Among 14 crystals of space group C2/m, one with a Debye temperature of 662 K, within 30 K, is sought. The Debye temperature is calculated for one candidate after another with PBEsol in the unnamed code.

For each candidate, the volume per atom from earlier calculations is shown in the table.

```
candidate   volume per atom (Å³)
TlCu7O4                     14.1
GeSn2Se4                    25.3
Y3Sc2InN6                   13.0
Lu2Sn2O7                    15.4
ZrHfTi4N6                   10.1
Al2PtRh                     14.2
Sr4MnPdO6                   14.5
Cs2CuAuO2                   27.4
Ti2CrN3                      8.9
MgVS2                       16.0
Mg2VO3                       9.3
HgSn5Se6                    25.7
Sc2AlIn2N5                  11.2
GeSn2Te4                    30.1
```

For crystals of space group C2/m, a larger volume per atom has mostly been found together with a lower Debye temperature. The next candidate is chosen on this basis.

For GeSn2Se4, taken first, the Debye temperature is found to be 189 K. This is too low, so a crystal with a smaller volume per atom is taken next: Y3Sc2InN6, with 13.0 Å³. It gives 628 K. The last two results, joined by a straight line, suggest a volume per atom of about 12.0 Å³. Among those left, Sc2AlIn2N5 (11.2 Å³) is closest, and it gives 665 K. The target value of 662 K is reached with this crystal, after three runs in total.